We search 9 crystals of space group P6_3mc for a band gap of 1.1 eV, within 0.1 eV. Candidates are calculated one by one with PBEsol in Elk 10.4.9. The geometries come from an earlier relaxation with PBE+D3(BJ). The candidates and their known mean atomic mass are as follows.

\begin{tabular}{lr}
\hline
candidate & mean atomic mass (u) \\
\hline
SnSeS & 77 \\
WSeS & 98 \\
MoSeS & 69 \\
BiTeF & 119 \\
BiTeCl & 124 \\
ReTeS & 115 \\
BiTeI & 154 \\
MoTeS & 85 \\
WTeSe & 130 \\
\hline
\end{tabular}

A guide for crystals of space group P6_3mc: when the mean atomic mass is higher, the band gap is mostly larger. Earlier results show this.

First comes SnSeS, with a result of 0.0 eV. This lies below the target. We move to a higher mean atomic mass and pick BiTeI (154 u). It gives 1.1 eV. So BiTeI is the answer, with 1.1 eV. In total, two runs were needed.